Which of these 14 crystals that contain platinum has a volume per atom of 13.13 Å³, within 0.30 Å³? I calculated the volume per atom one candidate at a time with PBEsol in VASP 6.6.1. For reference, the mean atomic mass of each candidate, known beforehand:

```
candidate,structure,mean atomic mass (u)
VPtSiGe,Pm,86.68
SrHfPt2Bi2,R3m,179.04
Pt2Re2SnSb,R3m,167.18
Cu2Hg3Pt3,P4mm,164.26
LuPt3,Cu3Au type,190.05
CoCuPdPt,Pmmm,105.99
CoNiPtSi3,Pmm2,66.16
MnCoPt,I4mm,102.98
LiGaCdPt,F-43m,96.04
ZrPtGe,P4_2/mmc,119.64
CoPt3Si4,Cm,94.56
AlCuPt,P3m1,95.20
Co2Ni3Pd2Pt,Pmm2,87.73
FeCo2Pt,P-6m2,92.20
```

For crystals that contain platinum, previous results show the volume per atom is mostly larger where the mean atomic mass is higher. We use this to pick the next candidate. First candidate: LiGaCdPt. Its volume per atom comes out at 15.48 Å³. That's too high, so next is a crystal with a lower mean atomic mass: CoNiPtSi3, at 66.16 u. It gives 13.41 Å³. That is the one. Finished after two runs.